### Search among crystals that contain germanium for a crystal with the wanted minimum direct gap

Runs with PBE in GPAW are made on 10 crystals that contain germanium, one candidate at a time, to find one with a minimum direct gap of 0.43 eV to within 0.10 eV.

The volume per atom of each candidate is known from earlier calculations:

<table>
<tr><th>candidate</th><th>structure</th><th>volume per atom (Å³)</th></tr>
<tr><td>GeC2O6</td><td>C222</td><td>10.779</td></tr>
<tr><td>GePb3Te4</td><td>P4/mmm</td><td>33.346</td></tr>
<tr><td>Ge2PbTe3</td><td>P-3m1</td><td>29.628</td></tr>
<tr><td>Mg2ZrGeO6</td><td>R3</td><td>10.893</td></tr>
<tr><td>KNaGeAs2</td><td>Ima2</td><td>29.174</td></tr>
<tr><td>Ge5Te4S</td><td>Cm</td><td>26.564</td></tr>
<tr><td>Cs2GeSnI6</td><td>P4/m</td><td>46.167</td></tr>
<tr><td>Si2Ge3Sn</td><td>Imm2</td><td>24.351</td></tr>
<tr><td>ScTaGe2O6</td><td>Fm-3m</td><td>13.068</td></tr>
<tr><td>Sc2GeTe2Se2</td><td>I-4m2</td><td>26.340</td></tr>
</table>

Earlier results for crystals that contain germanium show that those with a larger volume per atom mostly have a smaller minimum direct gap, which guides the choice here.

Starting with GePb3Te4: 0.59 eV. As the result is above the target, the next candidate should have a larger volume per atom. Cs2GeSnI6, at 46.167 Å³, comes out at 0.50 eV. This is the crystal we were looking for, so the search stops here.